Which of the crystals of space group P2_1 has the wanted minimum direct gap

The task is to find, among 10 crystals of space group P2_1, a crystal with a minimum direct gap of 2.78 eV, to within 0.10 eV. Each candidate is calculated separately with HSE06@PBE in GPAW. A different method, PBE, was used to relax the structures first.

Each candidate comes with a known mean atomic mass, as listed here.

```
candidate	mean atomic mass (u)
LuNbO4	55.3
YTaO4	55.6
ZnTl2Br4	113.4
KBiP2Se6	78.4
CsAsH2O4	34.2
CsSbH2O4	40.1
LuTaO4	70.0
RbBiP2Se6	83.0
Ca2YInTe5	102.4
CsPH2O4	28.7
```

For crystals of space group P2_1, earlier results suggest a pattern. Where the mean atomic mass is higher, the minimum direct gap is mostly smaller. We let this guide the search.

We start the search with LuNbO4 and obtain 5.05 eV. We are above the target, so the next crystal should have a higher mean atomic mass. Ca2YInTe5 fits, with 102.4 u, and gives 1.56 eV. From the last two points, a straight line gives a mean atomic mass of about 85.9 u for the target. We pick RbBiP2Se6, whose mean atomic mass of 83.0 u is nearest, and obtain 2.74 eV. We are now within the tolerance, so this is the crystal the search was meant to find.